Looking through crystals of space group P-3m1 for a crystal with a given maximum zone-centre phonon frequency without LO shift

This search asks which of 11 crystals of space group P-3m1 reaches a maximum zone-centre phonon frequency without LO shift of 558 cm⁻¹, within 20 cm⁻¹. The maximum zone-centre phonon frequency without LO shift is computed for a single candidate at each step, with PET-OMAD-S in UPET 0.3.1.

The table below lists the volume per atom for every candidate, taken from earlier calculations.

| candidate | volume per atom (Å³) |
|---|---|
| Zn2PbSe2S | 20.397 |
| BaMg2Bi2 | 33.385 |
| Zr8Mo4CN3 | 15.602 |
| CaPb2Bi2 | 34.550 |
| Ta3SiGe2 | 17.261 |
| ZrHf2C2N | 12.131 |
| Hf8Mo4CN3 | 15.239 |
| ZrCu2N2 | 10.766 |
| MgTl2C2 | 16.527 |
| Cd3Te2Se | 25.410 |
| Ti8Mo4CN3 | 12.854 |

We let earlier results for crystals of space group P-3m1 guide the choice. In those, the ones with a larger volume per atom mostly have a lower maximum zone-centre phonon frequency without LO shift.

We start with CaPb2Bi2, whose maximum zone-centre phonon frequency without LO shift comes out as 110 cm⁻¹. We need to go up, so we try a smaller volume per atom: Ta3SiGe2 at 17.261 Å³, which gives 404 cm⁻¹. With the result below the target, the next choice is ZrHf2C2N, which has a smaller volume per atom of 12.131 Å³. Its result is 644 cm⁻¹. From a straight line through the last two points, the target should sit at a volume per atom of about 13.969 Å³. Ti8Mo4CN3, at 12.854 Å³, is the closest one left and gives 655 cm⁻¹. The result for Ti8Mo4CN3 moved away from the target, against the rule of thumb, so the volume per atom is not all that counts. The search goes on. Since the result is above the target, we pick a crystal with a larger volume per atom, namely Zr8Mo4CN3 (15.602 Å³). It gives 549 cm⁻¹. That lies close enough to 558 cm⁻¹, so this is the crystal the search was meant to find.